## Tuning the lattice parameter b of SiCO4 (Cmmm) by pressure

For SiCO4 (Cmmm), the lattice parameter b should reach 5.53 Å, give or take 0.01 Å. The setting varied is the pressure, and each run uses LDA in Quantum ESPRESSO. Runs are available only at the following settings: 5, 10, 15 and 20 GPa.

At 15 GPa, the starting point, the result is 5.59 Å.

Going to 20 GPa is the natural next step, because the value is too high and pressure usually shortens the lattice parameters. The run at 20 GPa gives 5.53 Å. That is within the tolerance, so the search ends here.